A target mean nearest-neighbour distance for Ge2Sn (P-6m2): search over the biaxial strain in the (0001) plane

The task is set for Ge2Sn (P-6m2). At which biaxial strain in the (0001) plane does its mean nearest-neighbour distance come to 2.5913 Å, within 0.0020 Å? Calculations with PBE in GPAW 26.7.0 are used to answer this. Calculations can be carried out at -1, 0, +1 and +2 %, and at no other settings.

A first run at 0 % gives 2.5672 Å. +2 % is chosen next. The reason is that the current value is too low and stretching a crystal usually moves its atoms apart. The run at +2 % gives 2.5911 Å. This meets the target: 2.5911 Å at +2 %. The total is two runs.